**Crystals that contain gallium screened for a target mean nearest-neighbour distance**

One candidate at a time, PBE calculations in VASP are used to find which of 13 crystals that contain gallium reaches a mean nearest-neighbour distance of 2.22 Å, to within 0.03 Å.

Already available for all candidates is the mean atomic mass:

| candidate | mean atomic mass (u) |
|---|---|
| Nb2Al5Ga (C222) | 48.81 |
| GaInN2 (Pmn2_1) | 53.14 |
| GaSb (NiAs type) | 95.74 |
| YAlGa4N6 (P3m1) | 39.90 |
| CrGa2O4 (spinel) | 36.49 |
| AlGa2B3P6 (Cm) | 32.06 |
| Ga2Tl2SbAsP2 (Pmm2) | 100.85 |
| Ga3InN4 (P-6m2) | 47.50 |
| AlGaBi2 (P3m1) | 128.67 |
| Ga3In2As4P (R3m) | 76.95 |
| Al3Ga4InN8 (Cm) | 36.67 |
| GaIn2SbN2 (P3m1) | 74.86 |
| Al2Ga4As3P2N (C2) | 52.80 |

Earlier results for crystals that contain gallium show that those with a higher mean atomic mass mostly have a larger mean nearest-neighbour distance. This trend, which holds for crystals that contain gallium, was used to guide the choice.

1. For Ga3InN4, taken first, the mean nearest-neighbour distance is found to be 2.01 Å.
2. Too low. Next is GaIn2SbN2, whose mean atomic mass is higher (74.86 u). Result: 2.21 Å.

This crystal is the one sought, and the search ends here.